This section searches 15 crystals that contain arsenic for a minimum direct gap of 2.45 eV ± 0.08 eV. Calculations use SCAN in VASP 6.6.1, one candidate at a time.

Earlier calculations give the following formation energy for each candidate.

| candidate | structure | formation energy (eV/atom) |
|---|---|---|
| B2SbAs | P-4m2 | 0.206 |
| GaInAsP | Pmn2_1 | -0.356 |
| Al2SbAs | Pmn2_1 | -0.379 |
| SrNbAsO6 | P312 | -2.465 |
| Al4Sb3As | I-42m | -0.291 |
| Ga4As3P | P-43m | -0.393 |
| B5As2P3 | R3m | -0.323 |
| YAlAsP | R3m | -0.850 |
| Ag2PbAsI | P3m1 | -0.153 |
| AlInSbAs | R3m | -0.297 |
| NaLi2As | Heusler | -0.700 |
| RbLuAsI | R3m | -1.356 |
| CaNbAsO6 | P312 | -2.452 |
| AlGa2As2P | P3m1 | -0.488 |
| Ca2AsI | P3m1 | -1.603 |

Earlier results for crystals that contain arsenic show that those with a higher formation energy mostly have a smaller minimum direct gap. This guides the choice of candidates.

The search starts with Ag2PbAsI, which gives 0.88 eV. This is too low, so a crystal with a lower formation energy is next: Ca2AsI, with -1.603 eV/atom. It gives 2.51 eV. This crystal fits the search, which ends after two runs.